We want to find the biaxial strain in the (0001) plane that brings the band gap of HfS2 (CdI2 type) to 0.82 eV, within 0.01 eV. The band gap is calculated with PBE+D3(BJ), using VASP. Runs are possible at -0.8, 0, +0.8 and +1.6 % and at no other setting.

The search begins at +0.8 %. The result is 0.91 eV. That is above the target, but one point does not tell which way to go. A run at +1.6 % gives 0.95 eV. The straight line through the last two points crosses the target at about -1.00 %. Running at -0.8 %, the closest available setting, gives 0.81 eV. This is within the tolerance, so the search ends here after three runs.